## Biaxial strain in the (11-20) plane and the density of Sc3GaO6 (R3)

At which biaxial strain in the (11-20) plane does the density of Sc3GaO6 (R3) come to 4.43 g/cm³, within 0.02 g/cm³? The question is addressed by calculations with PBEsol, carried out in VASP 6.6.1. Because the runs were restricted to -3, -1.5, 0, +1.5 and +3 %, intermediate settings are not considered here.

Starting at 0 %, the calculation returns 4.49 g/cm³. As the result is too high and stretching a crystal usually lowers its density, the search moves to +1.5 %. That run gives 4.42 g/cm³. With this value inside the tolerance, no further runs are needed.